To find the biaxial strain in the (010) plane that brings the density of WMo3Te6S2 (Imm2) to 7.359 g/cm³, within a tolerance of 0.008 g/cm³, a sequence of r2SCAN+rVV10 calculations was run with VASP. It should be kept in mind that the available settings are limited to 0, +0.5, +1 and +1.5 %.

Starting at 0 %, one obtains 7.472 g/cm³. The result so far was too high, and since stretching a crystal usually lowers its density, the next run used +0.5 %, which gave 7.418 g/cm³. Linear estimation from the two most recent results places the target near +1.05 %. The closest setting on offer is +1 %, where the result is 7.364 g/cm³. This value is within the tolerance of the target, so no further runs were needed, and the search was complete after three runs.